Task: among 8 crystals of space group P4mm that contain ruthenium, locate one whose bulk modulus lies within 2.0 GPa of 178.3 GPa. Each candidate gets its own PET-OMAD-S calculation in UPET. The table lists the mean nearest-neighbour distance of every candidate, taken from earlier calculations.

```
candidate	mean nearest-neighbour distance (Å)
Al3CoNiRu	2.4934
Ti2CuRu	2.5631
TiCuRuW	2.5814
Al3NiIrRu	2.5300
Al3NiRhRu	2.5265
Al7Cu3Ir2Ru2	2.5455
Ta2CuRu	2.6349
CuRuMo2	2.6101
```

Among crystals of space group P4mm that contain ruthenium, a larger mean nearest-neighbour distance mostly goes with a higher bulk modulus, according to earlier results. The search uses this to pick candidates.

1. We begin the search at Al3NiRhRu, which yields 182.3 GPa.
2. Too high. We pick Al3CoNiRu with a smaller mean nearest-neighbour distance of 2.4934 Å and obtain 178.4 GPa.

That settles it. This crystal is the one sought, found after two runs.